## How to screen crystals that contain gallium for a target formation energy

Using PET-OMAD-S+D3(BJ) in UPET, we will calculate the formation energy of 12 crystals that contain gallium one by one until we find one at −0.14 eV/atom, allowing a deviation of 0.02 eV/atom.

Before we start, let's look at the mean nearest-neighbour distance of each candidate, as found in earlier calculations.

| candidate | mean nearest-neighbour distance (Å) |
|---|---|
| Al2Ga3As2P3 (R3m) | 2.3622 |
| AlGa3In2Sb2As4 (C2) | 2.5051 |
| Ga4InSb5 (I-4m2) | 2.6351 |
| Al4Ga2AsP5 (Cm) | 2.3466 |
| Ga2S3 (Cc) | 2.2374 |
| AlGa2As2P (P3m1) | 2.3841 |
| AlGaIn2As4 (P-42m) | 2.4869 |
| GaInSb2 (P3m1) | 2.6784 |
| GaInSb2 (F-43m) | 2.6722 |
| Al2GaInSb4 (P1) | 2.6425 |
| Ga5As4P (R3m) | 2.3949 |
| Ga2In4Sb3As3 (C2) | 2.5468 |

Among crystals that contain gallium, those with a larger mean nearest-neighbour distance have mostly shown a higher formation energy in earlier results. That rule guides the choice here.

1. To start, we calculate GaInSb2 (F-43m) and obtain −0.01 eV/atom.
2. Because the result is too high, we choose Ga4InSb5, whose mean nearest-neighbour distance of 2.6351 Å is smaller. Its result is −0.04 eV/atom.
3. From the last two results, a linear estimate points to a mean nearest-neighbour distance of roughly 2.5114 Å. We try AlGa3In2Sb2As4, whose mean nearest-neighbour distance of 2.5051 Å is nearest, and obtain −0.13 eV/atom.

Here we have found the crystal we wanted, after three runs.